# Target density among crystals of space group P4/mmm

Using PBEsol in GPAW 26.7.0, I calculate the density of 14 crystals of space group P4/mmm one at a time until one gives 7.924 g/cm³ within 0.500 g/cm³. For all candidates, the mean atomic mass is known in advance:

| candidate | mean atomic mass (u) |
|---|---|
| TaRhIr2 | 167 |
| ScBi2S4I | 90 |
| NiAg2Rh | 94 |
| ZrHfAsC | 89 |
| Fe3Pt | 91 |
| AuPd | 152 |
| Al4CoCu | 38 |
| Fe2CoNi | 57 |
| Cs2GePbBr6 | 103 |
| CoCu3 | 62 |
| NaCuICl | 62 |
| ZrHfCN | 74 |
| Rb5PCl2 | 66 |
| Mn6SiSnC2 | 50 |

For crystals of space group P4/mmm, a higher mean atomic mass has mostly gone with a higher density in earlier results, and this guided my choice.

Starting with NiAg2Rh, I obtain a density of 10.938 g/cm³.

Since the value is above the target, I choose ZrHfCN, whose mean atomic mass is lower at 74 u. Its result is 10.197 g/cm³.

The result is too high. I move to a lower mean atomic mass and try Fe2CoNi (57 u), which gives 8.747 g/cm³.

Drawing a straight line through the last two results, I expect the target at a mean atomic mass of about 47 u. Mn6SiSnC2, with 50 u, is nearest and gives 7.665 g/cm³.

With this result, the search is complete. This is the crystal I was after.